The study searches 12 crystals that contain zinc for one with a mean nearest-neighbour distance of 2.055 Å, within 0.030 Å. We compute the mean nearest-neighbour distance for one candidate after another, using PBE in Quantum ESPRESSO. The following table lists the mean atomic mass, known beforehand for every candidate.

| candidate | structure | mean atomic mass (u) |
|---|---|---|
| ZnCuF4 | I4/mcm | 34.2 |
| CdZnS2 | Pmn2_1 | 60.5 |
| ScZn2 | I4_1/amd | 58.6 |
| Mn3Zn4Cu | Im-3m | 61.2 |
| ZnGaTlO4 | R3m | 57.6 |
| Mg3Zn3TeSe3S2 | P31m | 58.1 |
| Na2ZnSiO4 | Pc | 25.4 |
| Zn2NiAu | P4/mmm | 96.6 |
| MgZnSe2 | R-3m | 61.9 |
| ZnCu | CsCl type | 64.5 |
| Zn3CdSe4 | P-43m | 78.1 |
| ZnSnN2 | R-3m | 53.0 |

The search draws on earlier results for crystals that contain zinc, in which the mean nearest-neighbour distance is mostly larger where the mean atomic mass is higher. The search starts with Zn2NiAu and yields 2.704 Å. Too high. The next candidate, MgZnSe2, has a lower mean atomic mass (61.9 u) and yields 2.704 Å. The result exceeds the target. We therefore pick Na2ZnSiO4, whose mean atomic mass is lower at 25.4 u, and obtain 1.857 Å. A linear estimate from the last two results suggests a mean atomic mass of about 33.9 u. Among those left, ZnCuF4 is closest with 34.2 u. Its result is 1.976 Å. The value falls short, so we move to ZnSnN2, with a higher mean atomic mass of 53.0 u. It returns 2.247 Å. The search rule, applied to the results so far, puts the mean atomic mass of the wanted crystal between 34.2 u and 53.0 u. No remaining candidate has a mean atomic mass in that window, so the screening stops here. The nearest value comes from ZnCuF4, with 1.976 Å.